## The Fermi velocity of AlSb (Pmmn) as the biaxial strain in the (100) plane is varied

Our question concerns AlSb (Pmmn): what biaxial strain in the (100) plane brings its Fermi velocity to 7.32 ×10⁵ m/s, give or take 0.01 ×10⁵ m/s? To find out, we run PBE calculations in FLEUR MaX-R8.1. You are limited to the settings -1.6, -0.8, 0, +0.8 and +1.6 %, and no runs can be made at values in between.

We begin with a run at 0 %, which gives 7.24 ×10⁵ m/s. The result falls short of the target. To find out which way to move, we need a second run, at −1.6 %, and this one gives 7.11 ×10⁵ m/s. The linear estimate based on the last two runs is about +0.98 %. Since +0.8 % is the nearest setting we have, we run there and find 7.32 ×10⁵ m/s. The result is within the accepted tolerance, so we can stop.